### Finding the biaxial strain in the (001) plane that gives PdPtSi2 (P2_1/m) a target density

This workflow looks for the biaxial strain in the (001) plane that brings the density of PdPtSi2 (P2_1/m) to 10.203 g/cm³, with a tolerance of 0.020 g/cm³. The calculations use MACE-MPA-0 in MACE. Runs are available only at the following settings: -3, -2, -1 and 0 %.

The first run, at -1 %, gives 10.018 g/cm³. So far the value is too low. It is known that stretching a crystal usually lowers its density, and this points to -3 % as the next setting. The run there returns 10.215 g/cm³. This result is within the tolerance, so the search ends here. An interpolation between the runs puts the point of exactly 10.203 g/cm³ at about -2.88 %.